### Finding the strain along [11-20] under uniaxial stress that gives WMo3Te7Se (P3m1) a chosen uniaxial stress

The task is to find the strain along [11-20] under uniaxial stress at which WMo3Te7Se (P3m1) has a uniaxial stress of −1.76 GPa, within 0.40 GPa. Calculations with rev-vdW-DF2, run in VASP 6.6.1, provide the answer. The available runs cover -3, -1.5, +1.5 and +3 % and nothing in between.

Starting from −3 %, the calculation gives −4.30 GPa. So far the result is too low, and more stretching needs more tensile stress. That points the search toward +1.5 %, where the value becomes 1.74 GPa.

A straight line through the last two runs reaches the target at about −1.1 %. The nearest available setting is −1.5 %, which gives −2.00 GPa. This result falls inside the tolerance, and the search stops here.